Among 11 crystals that contain rhenium, the task is to find a crystal whose formation energy is −1.48 eV/atom to within 0.06 eV/atom. The formation energy is calculated with r2SCAN+rVV10, in the unnamed plane-wave code, candidate by candidate. The table sets out the mean nearest-neighbour distance of every candidate, as known from earlier calculations.

| candidate | mean nearest-neighbour distance (Å) |
|---|---|
| Ta2Re2Te7Se (P3m1) | 2.7112 |
| ReW3Te4Se4 (P3m1) | 2.5960 |
| Re4Te3Se3S2 (P3m1) | 2.5162 |
| ReMo3Te8 (Pmm2) | 2.7013 |
| TaRe (Cmmm) | 2.7248 |
| CoRe3 (P6_3/mmc) | 2.6526 |
| ReTe2 (P6_3/mmc) | 2.6869 |
| ReWS6 (P4/m) | 2.2132 |
| ReMo3Se8 (Pmm2) | 2.5143 |
| Re3WO12 (Pmm2) | 1.7954 |
| ReMo3S8 (Pmm2) | 2.3912 |

Earlier results suggest that, within crystals that contain rhenium, the formation energy is mostly higher where the mean nearest-neighbour distance is larger. This informs the next choice.

First comes Ta2Re2Te7Se. Its formation energy is −0.14 eV/atom. The last result is too high, so a crystal with a smaller mean nearest-neighbour distance comes next: ReWS6, at 2.2132 Å. It gives −0.30 eV/atom. Too high, so the search moves to a smaller mean nearest-neighbour distance and takes Re3WO12, with 1.7954 Å. The result is −1.78 eV/atom. Search closed without a match. On the results so far and the rule guiding the search, the wanted crystal should have a mean nearest-neighbour distance between 1.7954 Å and 2.2132 Å, but none of the untried candidates falls within that range. The nearest result was that of Re3WO12, at −1.78 eV/atom.